For In6Se7 (P2_1/m), the task is to find the biaxial strain in the (001) plane at which the density comes to 6.121 g/cm³, give or take 0.007 g/cm³. The runs were done with PBEsol in VASP 6.6.1. Keep in mind that we can only run the calculations at 0, +0.8, +1.6 and +2.4 %, so the answer has to be one of those settings.

At 0 %, the starting point, the result is 6.271 g/cm³. The current result is too high, and stretching a crystal usually lowers its density. Putting those two together, the next setting to try was +0.8 %. It gave 6.222 g/cm³. Drawing a straight line through the last two results puts the target at roughly +2.45 %. The closest setting I could use is +2.4 %, and it gives 6.125 g/cm³. This result is within the tolerance, which ends the search.